Which biaxial strain in the (001) plane gives the wanted minimum direct gap for ZrTiPb2O6 (P4mm)

For ZrTiPb2O6 (P4mm), I need the biaxial strain in the (001) plane that brings the minimum direct gap to 2.6 eV, within 0.1 eV. The runs use r2SCAN+rVV10 in the unnamed code. Only -2.4, -1.2, 0, +1.2 and +2.4 % can be computed, so I stay with those.

I begin with 0 % and get 2.4 eV. Below the target. To find the direction, I add a run at +1.2 %. It gives 2.3 eV. From a straight line through the last two runs: about -2.4 %. Next run at -2.4 %, the closest I can use. Result: 2.9 eV. The target lies between the results at -2.4 % and 0 %, so I try -1.2 %. It gives 2.6 eV. This result is within the tolerance, so no further runs are needed.